The task is to pick, from 12 crystals of space group P2_1 that contain germanium, a crystal whose mean nearest-neighbour distance is 2.45 Å, within 0.03 Å. The mean nearest-neighbour distance is computed with r2SCAN in the unnamed code, one candidate after another. The table below lists the mean atomic mass of each candidate, which is known in advance.

```json
[
  {"candidate": "Si3GeC2", "mean atomic mass (u)": 30},
  {"candidate": "Ru4Si3Ge", "mean atomic mass (u)": 70},
  {"candidate": "NiPdSiGe", "mean atomic mass (u)": 66},
  {"candidate": "Zn2SiGeN4", "mean atomic mass (u)": 36},
  {"candidate": "Mg2SiGeN4", "mean atomic mass (u)": 26},
  {"candidate": "Fe2SiGe", "mean atomic mass (u)": 53},
  {"candidate": "SiGeO4", "mean atomic mass (u)": 27},
  {"candidate": "SiGe", "mean atomic mass (u)": 50},
  {"candidate": "Mn2SiGe", "mean atomic mass (u)": 53},
  {"candidate": "SiGeN2O", "mean atomic mass (u)": 29},
  {"candidate": "Co4Si3Ge", "mean atomic mass (u)": 49},
  {"candidate": "Mo2SiGe", "mean atomic mass (u)": 73}
]
```

To choose the next candidate, it helps that for crystals of space group P2_1 that contain germanium a higher mean atomic mass has mostly gone with a larger mean nearest-neighbour distance in earlier results. First up is NiPdSiGe, and its mean nearest-neighbour distance is 2.37 Å. That falls short, so the next candidate is Ru4Si3Ge, with a higher mean atomic mass of 70 u. Its result is 2.39 Å. The value is below the target. A crystal with a higher mean atomic mass is needed, so I took Mo2SiGe (mean atomic mass of 73 u), and it gives 2.46 Å. With this result the crystal counts as a match for 2.45 Å, and no further candidates need to be checked.